Runs with HSE06 in VASP 6.6.1 are used to find the biaxial strain in its plane that brings the band gap of BiSb3Te3S3 (single layer) to 0.81 eV, within 0.02 eV. These calculations use structures previously relaxed with PBE. Calculations are available only at 0, +1.5, +3 and +6 %.

The first run, at 0 %, gives 1.15 eV.

At the first setting, which lies at one end of those available, the value is too high. It follows that the next candidate is +1.5 %. This run gives 1.08 eV.

The last two runs, joined by a straight line, point to about +7.3 %. At +6 %, the nearest available setting, the value is 0.80 eV.

At +6 %, with 0.80 eV, the target of 0.81 eV is met after three runs.

For reference, the runs are listed below in the order they were made.

```json
[
  {"strain (%)": 0, "band gap (eV)": 1.15},
  {"strain (%)": 1.5, "band gap (eV)": 1.08},
  {"strain (%)": 6, "band gap (eV)": 0.80}
]
```